Which of these 11 crystals that contain tantalum has a density of states near the Fermi level of 0.68 states/eV per atom, within 0.02 states/eV per atom? To find out, I calculate the density of states near the Fermi level for one candidate at a time with r2SCAN in the unnamed plane-wave code.

The table below lists the volume per atom for each candidate, taken from earlier calculations.

| candidate | structure | volume per atom (Å³) |
|---|---|---|
| Ta2NbCN2 | P-6m2 | 11.01 |
| ZrTa2NbSi2 | Fmm2 | 16.79 |
| Ta3WMo2 | Amm2 | 16.73 |
| TiTaN2 | Cm | 12.56 |
| ZrTa2SiC4 | P3m1 | 13.64 |
| ZrTi2TaN4 | C2/m | 10.43 |
| TaCuRu2 | Heusler | 14.16 |
| Ta2Se5 | Cmmm | 28.35 |
| HfTaNb2N4 | P4mm | 10.93 |
| Sr2ZrTaO6 | I4/m | 13.51 |
| TaAlC2 | R-3m | 10.43 |

Earlier results for crystals that contain tantalum show that those with a larger volume per atom mostly have a higher density of states near the Fermi level, so I used that to guide the choice. First came TaAlC2. Its density of states near the Fermi level came out at 0.14 states/eV per atom. Too low, so the search moved to a larger volume per atom. The next candidate, Ta3WMo2 with 16.73 Å³, gave 0.68 states/eV per atom. Since that is close enough to 0.68 states/eV per atom, this crystal is the one the search was meant to find, and the search ends after two runs.